# A screen of films with (11-20) faces for a given net spin moment per atom

Which of 11 films with (11-20) faces has a net spin moment per atom of 0.50 μB, within 0.04 μB? We calculate the net spin moment per atom for one candidate at a time, with PBE in Quantum ESPRESSO. Earlier calculations give the mean nearest-neighbour distance of each candidate. The table below lists them.

```
candidate	crystal structure	film	mean nearest-neighbour distance (Å)
CoRh(11-20)	R-3m	5.3 Å	2.482
Fe2TeSe(11-20)	P-6m2	6.0 Å	2.352
FeSb(11-20)	NiAs type	4.0 Å	2.542
CrSi(11-20)	P6_3/mmc	8.3 Å	2.334
CoPd(11-20)	R-3m	5.4 Å	2.467
VMnN2(11-20)	R-3m	5.8 Å	1.914
MnCoPb(11-20)	P6_3/mmc	4.5 Å	2.546
VMnBi2(11-20)	P-3m1	6.3 Å	2.772
TiMo2N3(11-20)	–	9 Å, Ti at the surface	2.101
MnCoGe(11-20)	P6_3/mmc	4.1 Å	2.476
NiPd(11-20)	R-3m	5.4 Å	2.500
```

The mean nearest-neighbour distance helps us here. In earlier results for films with (11-20) faces, crystals with a larger mean nearest-neighbour distance mostly also had a larger net spin moment per atom.

The search begins with CoPd(11-20), which gives 1.15 μB. Too high. We need a smaller mean nearest-neighbour distance, so we take TiMo2N3(11-20) (2.101 Å). It gives 0.09 μB. Linear estimate puts the mean nearest-neighbour distance at about 2.243 Å, so CrSi(11-20) (2.334 Å) is next. It gives 1.01 μB. This search finds no crystal. The results so far suggest a mean nearest-neighbour distance between 2.101 Å and 2.334 Å. The rule of the search suggests the same. But no candidate left to try lies in that range. Of all results, TiMo2N3(11-20) came closest, at 0.09 μB.